The search is for a crystal among 8 crystals with the rock-salt structure whose Fermi velocity is 5.7 ×10⁵ m/s, within 0.2 ×10⁵ m/s. Candidates are calculated one at a time with PBE in SIESTA. The table below lists the volume per atom of each candidate, taken from calculations made earlier.

```
candidate  volume per atom (Å³)
CuO                        9.57
ZrC                       13.09
TiO                        9.88
AuS                       18.23
VC                         9.04
GaAs                      20.00
LiC                        9.88
LaBi                      36.97
```

Among crystals with the rock-salt structure, a larger volume per atom has mostly gone together with a higher Fermi velocity in earlier results, and the choice of candidates follows this trend. The first candidate is CuO, whose Fermi velocity comes out as 4.5 ×10⁵ m/s. Since the value is too low, ZrC is chosen next for its larger volume per atom of 13.09 Å³. It yields 5.6 ×10⁵ m/s. With this result the search is complete after two runs, and this crystal is the one sought.